### Electron affinity of Zn4TeSe2S (P3m1) as a function of thickness of a film with (11-20) faces: locating a target value

The question addressed here is which thickness of a film with (11-20) faces gives Zn4TeSe2S (P3m1) an electron affinity of 3.73 eV, to within 0.04 eV. Runs are carried out with PBEsol in GPAW. Each structure had already been relaxed with PBE, and these calculations were performed on the resulting geometries. The set of permitted settings is limited to 4.1, 6.1, 8.2 and 10.2 Å, and any run must use one of these.

A first calculation at 4.1 Å returns 3.00 eV.

Next is 8.2 Å, which gives 3.75 eV. It was chosen because the first run, at an extreme of the range, gave a value below the target, so only one side of the range was left to search. The result is within tolerance, which concludes the search.